You wanted to know which of the 11 crystals that contain vanadium has a density of 10.3 g/cm³, within 0.3 g/cm³. Since the density has to be calculated for one candidate at a time, I ran them one after another with MACE-MPA-0 in MACE 0.3.16.

Below is a table of the candidates with their mean atomic mass, known in advance.

```
candidate  structure  mean atomic mass (u)
TiVCN            R3m                  31.2
VW3Si8          Cmmm                  68.9
VW2Si4Ge2         Cm                  75.1
TaVCo6          Cmme                  73.2
Ta3V3N4         P4mm                  75.2
VNiO3           Cmcm                  31.5
NbVBC            R3m                  41.7
VZn4N4         P-43m                  40.9
TiVSi3Ge          C2                  42.6
HfTiV2O8        Cmm2                  38.0
Zr2V3W4Mo       Cmm2                 116.7
```

The choice was guided by earlier results for crystals that contain vanadium, where those with a higher mean atomic mass mostly also have a higher density.

I started with Zr2V3W4Mo, whose density came out at 11.8 g/cm³.

Since the result was above the target, I moved to Ta3V3N4, with a lower mean atomic mass of 75.2 u, and got 11.4 g/cm³.

This was too high, which called for a lower mean atomic mass. I chose VW3Si8 at 68.9 u, and the result was 8.6 g/cm³.

From a straight line through the last two results I estimated a mean atomic mass of about 72.7 u, and TaVCo6, at 73.2 u, was the closest one still untried. Its result was 10.3 g/cm³.

That matches 10.3 g/cm³, so this crystal is the one the search was after.